Goal for SiC (P3m1): find the strain along [11-20] under uniaxial stress at which its maximum zone-centre phonon frequency without LO shift reaches 911 cm⁻¹, within 1 cm⁻¹. We calculate this with PBEsol in the unnamed plane-wave code. The available settings are limited to -3, -1.5, 0, +1.5 and +3 %, and the answer must be sought among these.

Run 1 at 0 % gives 922 cm⁻¹.
Too high so far. To see which direction helps, a second run at −3 %: 935 cm⁻¹.
Going by a linear estimate, about +2.5 %. The nearest setting is +3 %, giving 912 cm⁻¹.
That is within the tolerance, so the search stops here after three runs.

Below is the full list of runs described above, kept in run order.

| strain (%) | max. phonon at Γ, no LO shift (cm⁻¹) |
|---|---|
| 0 | 922 |
| −3 | 935 |
| 3 | 912 |